## Biaxial strain in the (0001) plane and the volume per atom of LaYAl2O6 (R32)

Target: a volume per atom of 10.681 Å³ (within 0.010 Å³) for LaYAl2O6 (R32). The biaxial strain in the (0001) plane is varied and each setting is calculated with PBE in Quantum ESPRESSO. The answer is limited to the computed settings, which are -1.5, -1, -0.5 and 0 %.

A first calculation at 0 % yields 10.838 Å³. The value so far is too high. Since stretching a crystal usually gives it more volume, the next run uses -0.5 %, which gives 10.756 Å³. By linear estimate from the last two runs, the target lies near -0.96 %. The run at -1 %, the closest setting available, gives 10.675 Å³. The result lies within the tolerance, and the search stops here.